# Finding a crystal with a chosen minimum direct gap among crystals that contain strontium

A minimum direct gap of 3.00 eV, to within 0.10 eV, is sought among 10 crystals that contain strontium. Each candidate in turn is calculated with HSE06 in VASP. For each candidate, the mean nearest-neighbour distance is already known from previous calculations and is tabulated below.

| candidate | mean nearest-neighbour distance (Å) |
|---|---|
| Sr2NbAlO6 (Fm-3m) | 2.09 |
| BaSrTe2 (R-3m) | 3.41 |
| SrSnO3 (Imma) | 2.14 |
| Sr2LiAuO4 (P4/mmm) | 2.17 |
| SrCa2AsN (P4/mmm) | 2.61 |
| SrZnO2 (R-3m) | 1.95 |
| SrWO4 (I4_1/a) | 1.92 |
| Sr2NbAlO6 (P4/mmm) | 2.10 |
| SrSiAs2 (I-42d) | 2.54 |
| Sr3CdO4 (Pm-3m) | 2.53 |

Among crystals that contain strontium, a larger mean nearest-neighbour distance has mostly gone with a smaller minimum direct gap in earlier results, and the choice of candidates is guided by this.

1. The search starts with SrCa2AsN, which gives 1.05 eV.
2. The result is below the target, which points to a crystal with a smaller mean nearest-neighbour distance. Sr2NbAlO6 (Fm-3m), whose mean nearest-neighbour distance is 2.09 Å, gives 4.61 eV.
3. A linear estimate from the last two results places the target at a mean nearest-neighbour distance of about 2.33 Å. The nearest remaining candidate is Sr2LiAuO4, at 2.17 Å, which yields 3.04 eV.

The crystal sought has therefore been found, after three runs.